### Screening crystals that contain aluminium for a wanted maximum zone-centre phonon frequency without LO shift

Using PBEsol in Quantum ESPRESSO, we calculate the maximum zone-centre phonon frequency without LO shift of 10 crystals that contain aluminium one by one until one comes within 20.00 cm⁻¹ of 356.52 cm⁻¹.

The table below gives the mean atomic mass of each candidate, which is known beforehand.

\begin{tabular}{lrr}
\hline
candidate & structure & mean atomic mass (u) \\
\hline
AlP3N4 & P-43m & 21.99 \\
Al4Sb3As & R3m & 68.52 \\
YAl3N4 & P3m1 & 28.23 \\
ZrAl2PbO6 & P4/mmm & 44.84 \\
ScAlGa2O6 & R3 & 30.74 \\
GaAlP2 & R3m & 39.66 \\
InAlSb2 & I-42d & 96.33 \\
Al3NiCu2 & P4/mmm & 44.46 \\
CdAl2O4 & spinel & 32.91 \\
Al2GaSbP2 & I-4m2 & 51.23 \\
\hline
\end{tabular}

In earlier results for crystals that contain aluminium, the crystals with a lower maximum zone-centre phonon frequency without LO shift were mostly the ones with a higher mean atomic mass, so we use the mean atomic mass to guide the search.

We start with GaAlP2, which gives 438.83 cm⁻¹. The result is above the target, so we move to a higher mean atomic mass and try Al2GaSbP2, at 51.23 u. It gives 413.49 cm⁻¹. Drawing a straight line through the last two points, the target should be near a mean atomic mass of 77.24 u. We take Al4Sb3As (68.52 u), the nearest one left, and get 353.57 cm⁻¹. This crystal meets the target of 356.52 cm⁻¹ within the tolerance, and the search ends.